The question considered here is at which biaxial strain in the (001) plane the mean nearest-neighbour distance of SiGe3Sn4 (Cm) reaches 2.569 Å, to within 0.003 Å. It is answered by calculations with PET-OMAD-S in UPET. It should be understood that results can be obtained solely at -3, -1.5, 0, +1.5 and +3 %.

Starting at 0 %, one obtains 2.554 Å.
The next run uses +1.5 % and gives 2.569 Å. This setting was chosen because the value so far was too low, and stretching a crystal usually moves its atoms apart.
It agrees with the target of 2.569 Å within the tolerance, which concludes the search.